Question: which biaxial strain in the (0001) plane brings the volume per atom of ZrWC2 (P-6m2) to 11.258 Å³, within 0.040 Å³? We use PBEsol calculations in the unnamed plane-wave code to find out. The available settings are -2, -1, 0, +1 and +2 %. No other values can be used.

Run 1 is at 0 %. We get 11.525 Å³. The current value is too high. Because stretching a crystal usually gives it more volume, the next setting is -1 %. This run gives 11.336 Å³. We keep going in the same direction. At -2 % we get 11.150 Å³. Settings -2 % and -1 % sit next to each other. The target 11.258 Å³ falls between their results. Neither is close enough. The nearer one is -1 %, with 11.336 Å³. Drawing a line between them, we reach the target at about -1.4 %.

All runs are collected in the following table, in the order in which they were made.

| strain (%) | volume per atom (Å³) |
|---|---|
| 0 | 11.525 |
| -1 | 11.336 |
| -2 | 11.150 |